**Finding a crystal with a chosen bulk modulus among crystals with the rock-salt structure that contain phosphorus**

Among 8 crystals with the rock-salt structure that contain phosphorus, we search for one whose bulk modulus is 83.2 GPa within 4.0 GPa. The candidates are calculated one by one with PET-OMat-S, using UPET 0.3.1. From earlier calculations, the mean nearest-neighbour distance of each candidate is already known. The values are listed below.

| candidate | mean nearest-neighbour distance (Å) |
|---|---|
| ScP | 2.6605 |
| InP | 2.7686 |
| AlP | 2.5313 |
| YP | 2.8360 |
| TaP | 2.5287 |
| NbP | 2.5457 |
| GaP | 2.5809 |
| LaP | 3.0261 |

In crystals with the rock-salt structure that contain phosphorus, as earlier results show, the bulk modulus mostly decreases as the mean nearest-neighbour distance becomes larger. This served as our guide in the search.

The search begins with TaP. Its bulk modulus is 180.2 GPa. The result is above the target. We therefore pick YP, whose mean nearest-neighbour distance is larger at 2.8360 Å, and obtain 82.4 GPa. This is within the tolerance of the target value, so this crystal is the one we wanted and no further candidates need to be checked.